For InCuO2 (R-3m), the aim was to find the share of In replaced by Al at which the volume per atom reaches 12.8 Å³, to within 0.2 Å³. The calculations were made with MACE-MPA-0 in MACE 0.3.16. As it stands, we can compute results at 0, 33.3, 66.7 and 100 % and at no other settings.

The first run, at 66.7 %, gave 11.5 Å³. Since the value was too low and the direction was not yet known, I made a second run at 100 %, obtaining 10.3 Å³. A linear estimate from the last two runs places the target at about 31 %. I ran the nearest available setting, 33.3 %, and obtained 12.9 Å³. As this is within the tolerance, no further runs were needed. The search took three runs in total.

For completeness, the table below gives every run, in the order in which it was carried out.

```
share replaced (%)	volume per atom (Å³)
66.7	11.5
100	10.3
33.3	12.9
```